This problem asks for the biaxial strain in the (001) plane that brings the volume per atom of GeSnC14 (P-4m2) to 7.678 Å³, within 0.010 Å³. Each run is a PBE calculation in the unnamed code. Only the settings -1, -0.5, 0, +0.5 and +1 % are available for the runs.

The initial calculation at +0.5 % yields 7.733 Å³.

With the value too high, the choice of the next setting follows from physics: stretching a crystal usually gives it more volume. The run at 0 % gives 7.675 Å³. This result is acceptable within the tolerance, which ends the search.